We look for the pressure at which the minimum direct gap of W2MoO9 (Cmmm) equals 1.074 eV, allowing a tolerance of 0.004 eV. The answer comes from calculations with PBE in VASP 6.6.1. Calculations are available only at the following settings: 0, 2.5, 5, 7.5 and 10 GPa.

The search starts at 0 GPa, and the value there is 1.005 eV.

Run one used an extreme setting and fell short of the target. With only one direction left to try, 5 GPa came next and gave 1.056 eV.

The last two results, joined by a straight line, reach the target at about 6.8 GPa. Taking the nearest available setting, 7.5 GPa, gives 1.077 eV.

This is close enough to 1.074 eV to stop, after three runs in total.